### Finding the biaxial strain in the (001) plane that gives Fe2Ni3Pt3 (C2/m) a target volume per atom

The question is which biaxial strain in the (001) plane gives Fe2Ni3Pt3 (C2/m) a volume per atom of 13.1 Å³, within 0.1 Å³. Runs at several settings with MACE-MPA-0 in MACE 0.3.16 answer it. For reference, the available settings are -1, 0, +1 and +2 %, and no others.

A first run is made at 0 %. The result is 13.3 Å³.

A value that is too high calls for a change of setting, and stretching a crystal usually gives it more volume. The next choice is −1 %, with a result of 13.1 Å³. This falls within the tolerance, so the search is complete.